## Screening crystals that contain iron by density

The aim is to find, among 12 crystals that contain iron, one with a density of 8.0 g/cm³ ± 0.3 g/cm³. Candidates are calculated one by one with PBE in VASP. Known values of the mean atomic mass for all candidates:

```
candidate   structure  mean atomic mass (u)
Al3FeCo4       P4/mmm                 46.57
Fe2Co3Pd3       P-4m2                 75.97
Fe3AsO7           R3m                 32.22
SrFe4PbO6        Cmmm                 51.18
Fe2PdIr        P4/mmm                102.58
Fe2Co3Ni3        P4mm                 58.07
Sc2FeNiO6          R3                 30.04
FeTe        NiAs type                 91.72
Mn2FeO3          P2/m                 35.62
Fe2Co2NiPt       Amm2                 80.55
Y2AlFeO6        Fm-3m                 35.66
Fe4Co3           R-3m                 57.17
```

The choice is guided by earlier results for crystals that contain iron. In these, the density is mostly higher where the mean atomic mass is higher.

A first calculation on Y2AlFeO6 gives 5.7 g/cm³. To bring the value up, a crystal with a higher mean atomic mass is chosen. This is Fe2Co3Ni3 (58.07 u), which gives 8.7 g/cm³. A linear estimate from the last two results gives a mean atomic mass of about 52.84 u. The closest remaining candidate is SrFe4PbO6 (51.18 u), which gives 6.0 g/cm³. The linear estimate for the mean atomic mass is about 56.28 u. Fe4Co3 comes closest among the remaining candidates, at 57.17 u. Result: 8.3 g/cm³. That is within the tolerance, so this crystal is the one sought. The search took four runs.